### Screening crystals that contain manganese by Fermi velocity

We search 16 crystals that contain manganese for one with a Fermi velocity of 8.53 ×10⁵ m/s, within 0.20 ×10⁵ m/s. Each candidate is calculated in turn with r2SCAN+rVV10 in VASP. The crystal structures were relaxed beforehand with PBEsol. Below, each candidate is shown with its mean atomic mass, which is known beforehand.

```
candidate   structure  mean atomic mass (u)
Mn2AsCl          P3m1                    55
MnNi2Sn       Heusler                    73
MnFe        CsCl type                    55
MnNi3      Cu3Au type                    58
MnFeTe2         P-3m1                    91
MnAgPtSn        F-43m                   119
MnNi2Sb       Heusler                    74
MnFeCoNi         Pmm2                    57
MnWC2            Amm2                    66
MnBe2Co       Heusler                    33
MnFeNiPt         P4mm                    91
MnAgPtGe        F-43m                   108
MnAlAgPt        F-43m                    96
MnGaAgPt        F-43m                   107
MnWSi2           Amm2                    74
MnWAsP           P3m1                    86
```

Earlier work on crystals that contain manganese shows that their Fermi velocities mostly grow with their mean atomic masses, so the mean atomic mass of a candidate is a fair guide to its Fermi velocity.

The first candidate is MnNi2Sn, and its Fermi velocity comes out as 5.74 ×10⁵ m/s. This is too low, so we go to a crystal with a higher mean atomic mass: MnGaAgPt, whose mean atomic mass is 107 u. It gives 8.57 ×10⁵ m/s. So this is the crystal that matches the target of 8.53 ×10⁵ m/s, and the search ends.